### How the biaxial strain in the (0001) plane can be chosen to give ZrHf4N5 (R-3m) a required mean nearest-neighbour distance

The task is to find the biaxial strain in the (0001) plane at which ZrHf4N5 (R-3m) has a mean nearest-neighbour distance of 2.2321 Å, allowing a deviation of 0.0006 Å. To do so, we perform calculations with PBEsol in VASP. The available settings are limited to -1.5, -1, -0.5 and 0 %, and the answer must be sought among these.

We begin at 0 % and obtain 2.2401 Å. The current value is too high. From physics we expect the following: stretching a crystal usually moves its atoms apart. Following this, we continue with −1 % and obtain 2.2319 Å.

Since this value is close enough to the target of 2.2321 Å, the search is complete. It took two runs. Interpolation between the runs places the exact value of 2.2321 Å at about −0.976 %.